Selecting from crystals of space group I4mm that contain copper by basal-plane Drude plasma energy

Task: find which of 12 crystals of space group I4mm that contain copper had a basal-plane Drude plasma energy of 6.946 eV, within 0.100 eV. The basal-plane Drude plasma energy was calculated with PBEsol in VASP, one candidate at a time. For each candidate the volume per atom had been calculated before. The table gives these values.

```
candidate	volume per atom (Å³)
Cu2Au2BiSb	18.882
InCu2Au2Sb	17.741
AlNiCu	11.719
NiCuRu	11.816
Cu2Au2SnSb	18.011
AlCuRu	12.848
Cu2AuPdSn2	16.994
Cu2AgAuSn2	17.791
TiAlCu	14.095
CoNiCu	10.700
NiCu2AuSn2	16.103
AlCoCu	11.532
```

The next candidate was chosen using earlier results for crystals of space group I4mm that contain copper, in which a larger volume per atom mostly came with a higher basal-plane Drude plasma energy.

1. A first calculation on Cu2AuPdSn2 gave a basal-plane Drude plasma energy of 7.575 eV.
2. Too high, so a crystal with a smaller volume per atom was taken next: NiCu2AuSn2 (volume per atom 16.103 Å³). It gave 7.032 eV.

Its result lay within the tolerance, so this was the crystal looked for. The search ended after two runs.